This section follows a search for the thickness of a film with (110) faces that gives LiF (rock salt) a minimum direct gap of 8.01 eV, within 0.01 eV, the minimum direct gap being calculated with HSE06@PBE in GPAW. The crystal structures used here had been relaxed beforehand with r2SCAN. It should be kept in mind that the available settings are restricted to 4.3, 7.2, 10.1 and 12.9 Å, and no calculation can be performed between or beyond them.

At 12.9 Å, the starting point, the result is 8.05 eV. The search began at an end of the available settings, where the result proved too high. With every remaining option on the opposite side, the natural next step was 10.1 Å, and it produced 8.04 eV. The direction was right but the step too small, so the next run is made further on, at 7.2 Å, and gives 8.01 eV. That is close enough to 8.01 eV, so no further run is needed.

A complete record of the runs, listed in the order of their execution, is given in the table below.

| thickness (Å) | minimum direct gap (eV) |
|---|---|
| 12.9 | 8.05 |
| 10.1 | 8.04 |
| 7.2 | 8.01 |